### Finding the strain along [001] under uniaxial stress that gives Al2GaP3 (Cm) the right mean nearest-neighbour distance

Calculations with PBE in VASP are used to track down the strain along [001] under uniaxial stress at which the mean nearest-neighbour distance of Al2GaP3 (Cm) comes to 2.3834 Å, allowing a margin of 0.0005 Å. Runs are available at 0, +1.5, +3 and +4.5 % and at no other settings.

The first run, at 0 %, gives 2.3802 Å.

It is known that stretching a crystal usually moves its atoms apart. Since the value found so far is too low, the search shifts accordingly to +3 %, where the result is 2.3870 Å.

Fitting a straight line to the last two points puts the target near +1.4 %. At +1.5 %, the nearest setting available, the result is 2.3836 Å.

That falls inside the tolerance, which brings the search to a close.

For reference, all of these runs are collected here in the sequence in which they were made.

```
strain (%)  mean nearest-neighbour distance (Å)
0                                        2.3802
3                                        2.3870
1.5                                      2.3836
```